Task: find the shear strain between [001] and [110] at which MgS (rock salt) has a band gap of 4.03 eV, give or take 0.02 eV. Each run uses G0W0@PBE in VASP 6.6.1. Before these calculations, each crystal structure had been relaxed with PBE. Runs are only possible at 0, +1.8, +3.6 and +5.4 %.

We start at 0 %. The result is 4.12 eV.

Starting at an extreme setting gave a value that was too high. Only one direction is now open. The next run uses +1.8 % and returns 4.03 eV.

This is within the tolerance, so the search ends.